We want the pressure at which Fe2NiRu (P4/mmm) has a density of 10.002 g/cm³, within 0.040 g/cm³. To find it, runs are made with MACE-MPA-0 in MACE. Only the settings 0, 5, 10, 15 and 20 GPa are available for calculation.

A first calculation at 0 GPa yields 9.164 g/cm³. So far the result is too low. Given that pressure raises the density, the setting on the side indicated is 10 GPa, and it yields 9.623 g/cm³. From the last two runs, a linear estimate places the target near 18.3 GPa. The run at 20 GPa, the nearest available, yields 9.995 g/cm³. Since this is close enough to 10.002 g/cm³, the search ends at this point.